The ionisation energy of films with (101) faces: a search for a given value

Of 13 films with (101) faces, the aim was to identify one with an ionisation energy of 5.00 eV, to within 0.10 eV. The ionisation energy was obtained with r2SCAN in VASP 6.6.1, candidate by candidate. Relaxation of the crystal structures had been carried out beforehand with PBEsol. The band gap of each candidate was already known from earlier calculations and is listed below.

```
candidate,crystal structure,film,band gap (eV)
LaBiSe2O(101),P4/nmm,7.9 Å,0.27
BaZn2As2(101),I4/mmm,7.8 Å,0.98
InTe(101),I4/mcm,5.4 Å,0.75
Sc2BiSeBrO3(101),–,"7 Å, Se at the surface",2.93
BaRu2As2(101),I4/mmm,3.9 Å,0.16
NaGaTe2(101),I4/mcm,15.5 Å,0.92
Sc2BiBrO4(101),–,"7 Å, O at the surface",3.24
InTlSe2(101),I4/mcm,10.4 Å,1.56
BaSrCl4(101),P4/mmm,4.1 Å,5.75
HfO2(101),P4_2/nmc,8.8 Å,4.75
Bi2SeO2(101),I4/mmm,3.7 Å,1.99
Zr4HfO10(101),I4/m,8.5 Å,4.43
GeO2(101),rutile,9.7 Å,2.33
```

Earlier results for films with (101) faces showed that those with a larger band gap mostly had a higher ionisation energy, and this guided the choice of candidates. The first candidate was GeO2(101), whose ionisation energy came out as 7.76 eV. To bring the value down, the search moved to a smaller band gap: BaRu2As2(101), with 0.16 eV, gave 4.34 eV. A linear estimate from the last two results put the target near a band gap of 0.58 eV. The closest remaining candidate was InTe(101) (0.75 eV), which gave 4.77 eV. Based on a linear estimate from the last two results, the target corresponded to a band gap of about 1.07 eV. Next came BaZn2As2(101), the nearest remaining candidate (0.98 eV), which gave 4.67 eV. Contrary to the rule of thumb, BaZn2As2(101) moved the result away from the target. The band gap evidently did not decide the outcome on its own, and the search went on. As the result lay below the target, InTlSe2(101) was taken next for its larger band gap of 1.56 eV, and it gave 4.99 eV. This was the crystal that had been sought, and the search ended there.